**Picking a crystal from crystals of space group P-62m that contain antimony to match a set formation energy**

Here I look among 8 crystals of space group P-62m that contain antimony for one with a formation energy of -0.6139 eV/atom within 0.0200 eV/atom, calculating each candidate in turn with PBEsol in Quantum ESPRESSO 7.5.

Earlier calculations give the volume per atom of each candidate, as listed below.

| candidate | volume per atom (Å³) |
|---|---|
| Mn2NiPtSb2 | 16.8 |
| Mn2NiPdSb2 | 16.6 |
| V3Sb2Se3 | 19.4 |
| Hf6FeSb2 | 19.9 |
| Mn2NiAuSb2 | 17.8 |
| Zr6InCoSb | 20.6 |
| Sc6FeSb2 | 21.0 |
| Zr6AlCoSb | 20.1 |

Among crystals of space group P-62m that contain antimony, a larger volume per atom has mostly gone with a lower formation energy in earlier results, and this guides my choice.

I begin with Zr6InCoSb and get a formation energy of -0.4515 eV/atom. Too high. I move to a larger volume per atom and choose Sc6FeSb2 (21.0 Å³), which gives -0.6201 eV/atom. This crystal meets the requirement, and the search ends.